To find the biaxial strain in the (001) plane at which ZrSO (P2_13) has a volume per atom of 15.37 Å³, within 0.02 Å³, a series of PBEsol calculations was run in VASP. Runs can be performed at 0, +0.75, +1.5 and +2.25 %, and at no settings in between.

The first run, at +2.25 %, gives 15.60 Å³. At this point the result is too high. It is known that stretching a crystal usually gives it more volume. This points the search toward +1.5 %, where the value is 15.49 Å³. A linear estimate from the last two results places the target near +0.68 %, so the next run is at +0.75 %, the closest available setting. It yields 15.38 Å³. The value is close enough to the target, and the search ends after three runs.